At which thickness of a film with (10-10) faces does the band gap of CdSe (wurtzite) come to 0.917 eV, within 0.020 eV? This was determined from PBEsol calculations in GPAW. Only the settings 7.5, 11.2, 14.9 and 18.7 Å are accessible in the present set of runs.

At 7.5 Å, the initial calculation yields 1.310 eV. 14.9 Å was tried next, because the first run, made at the end of the range of settings, gave a value that was too high and left candidates on one side only. It gave 1.004 eV.

That step was correct in direction but too short. At 18.7 Å, further on, the result is 0.916 eV. Since this result is within the tolerance, no further runs were needed. In total, the search took three runs.